The 16 candidates are crystals of space group Cm, and the aim is a maximum zone-centre phonon frequency without LO shift of 747.56 cm⁻¹ within 20.00 cm⁻¹. Calculations use PET-OMat-S in UPET, one candidate per run. Values of mean nearest-neighbour distance from earlier calculations are given for each candidate in the table below.

```
candidate,mean nearest-neighbour distance (Å)
ZrNb3C2,2.2158
BeCdSeS,2.2656
Sc2Al3InN6,2.0803
Ge3Sn2Se4S,2.6332
KBaAl2Au2,2.8408
AlGa4InSb6,2.7026
Nb5VN3,2.1119
TaNbC2,2.2287
TiReSnTe6,2.7730
Mg3Cd3SeS5,2.5059
Ga3In3As4P2,2.4924
Fe2NiPdB2,2.1013
SiSnC8,1.6515
Al2In3As2P3,2.4654
GePb3C2,2.4095
Si3Sn2Pb3,2.6185
```

Previous results for crystals of space group Cm indicate that a larger mean nearest-neighbour distance mostly comes with a lower maximum zone-centre phonon frequency without LO shift. Candidates were chosen with this in mind. For ZrNb3C2, taken first, the maximum zone-centre phonon frequency without LO shift is 620.08 cm⁻¹. The result is too low, so a crystal with a smaller mean nearest-neighbour distance is taken next: Sc2Al3InN6, with 2.0803 Å. It gives 718.74 cm⁻¹. Too low. Next comes SiSnC8, whose mean nearest-neighbour distance is smaller (1.6515 Å). Result: 1118.79 cm⁻¹. Between 1.6515 Å and 2.0803 Å is where the mean nearest-neighbour distance of the wanted crystal is expected to lie, according to the results obtained and the rule followed. No untried candidate is found there, so the search is ended without a match. Of the crystals computed, Sc2Al3InN6 came closest, at 718.74 cm⁻¹. In total, three runs were made.